At which biaxial strain in the (001) plane does Pb2SeS (P4/nmm) have a strain normal to the plane of 0.333 %, within 0.030 %? The calculations below, done with r2SCAN in VASP, answer this. Settings other than -1.5, -0.75, +0.75 and +1.5 % cannot be run.

The first setting is +1.5 %. The result is -0.313 %. The value so far is too low. Since a crystal that is stretched in a plane usually gets thinner across it, the next run was -0.75 %, which gave 0.143 %. A linear estimate through the last two runs gives about -1.69 %. -1.5 % is the nearest setting there, with 0.327 %. This lies within the tolerance of the target, which ends the search.

Below is each run mentioned so far, in the sequence in which it was carried out.

```
strain (%)  normal strain (%)
1.5                    -0.313
-0.75                   0.143
-1.5                    0.327
```